Locating a target maximum zone-centre phonon frequency without LO shift among crystals that contain zinc

Among 8 crystals that contain zinc, one with a maximum zone-centre phonon frequency without LO shift of 299 cm⁻¹ to within 10 cm⁻¹ is sought. Each candidate in turn is calculated with PBEsol in VASP. Previous calculations provide the volume per atom for all candidates.

```
candidate    structure  volume per atom (Å³)
Mg3ZnO4           C2/m                 9.433
Zn4TeSe2S         P3m1                22.930
ZnCdSnTe3         P3m1                34.911
Zn2CdTe2Se        P3m1                28.010
ZnCd5Te4Se2       P3m1                31.117
SrZnNF          P4/nmm                14.013
Na2ZnSnSe3S         Cm                24.805
Mg3ZnO4           Cmmm                 9.435
```

Earlier results for crystals that contain zinc show that those with a larger volume per atom mostly have a lower maximum zone-centre phonon frequency without LO shift. This relation guides the choice among the candidates.

1. For Zn4TeSe2S, the first candidate, the calculated maximum zone-centre phonon frequency without LO shift is 315 cm⁻¹.
2. Too high a result calls for a larger volume per atom. The choice falls on Na2ZnSnSe3S, whose volume per atom is 24.805 Å³, and it gives 299 cm⁻¹.

It is thus the crystal that was looked for.